Calculations with Stillinger-Weber, performed in LAMMPS, were used to establish at which biaxial strain in the (0001) plane the volume per atom of ZnS (P6_3mc) came to 19.432 Å³ within a tolerance of 0.020 Å³. The calculations were restricted to -3, -2, -1 and 0 %, and no other settings were available.

The first run, at 0 %, gave 19.749 Å³.

The current value was too high, and because stretching a crystal usually gives it more volume, the search turned to the side this implied. At −2 % the result was 19.441 Å³. The run at −2 % gave 19.441 Å³, which met the target of 19.432 Å³, so the search concluded after two runs.